Finding the biaxial strain in the (0001) plane that gives Cr2Se3 (R-3) a target volume per atom

We look for the biaxial strain in the (0001) plane that brings the volume per atom of Cr2Se3 (R-3) to 20.68 Å³, with a tolerance of 0.05 Å³. Each run uses SevenNet-l3i5 in SevenNet. Only the settings -1.2, 0, +1.2 and +2.4 % are available for runs.

The first run, at +1.2 %, gives 20.79 Å³.

So far the result is too high. We know that stretching a crystal usually gives it more volume. This tells us which side to search, and the next run uses 0 %, which gives 20.56 Å³. The target of 20.68 Å³ lies between the results for 0 % and +1.2 %, which are neighbours among the available settings. Neither result falls within the tolerance, so the search ends without a match. The closest is +1.2 % with 20.79 Å³, and linear interpolation puts the target at about +0.6 %.